Locating the pressure at which ScNbO4 (P-4m2) reached the desired volume per atom

Calculations with PBE in Quantum ESPRESSO 7.5 were made to find at which pressure the volume per atom of ScNbO4 (P-4m2) would come to 10.02 Å³, with a tolerance of 0.05 Å³. Calculations could be performed at 0, 5, 10, 15 and 20 GPa, and at these settings alone.

The search began at 0 GPa, where the value came out at 10.84 Å³.

The current result was too high. As pressure lowers the volume per atom, the setting was moved to 10 GPa, where the value came out at 10.26 Å³.

A straight line through the two most recent runs met the target at roughly 14.1 GPa. Since 15 GPa was the nearest available setting, it was taken next. It gave 10.03 Å³.

This lay within the tolerance of the target, and the search ended there after three runs.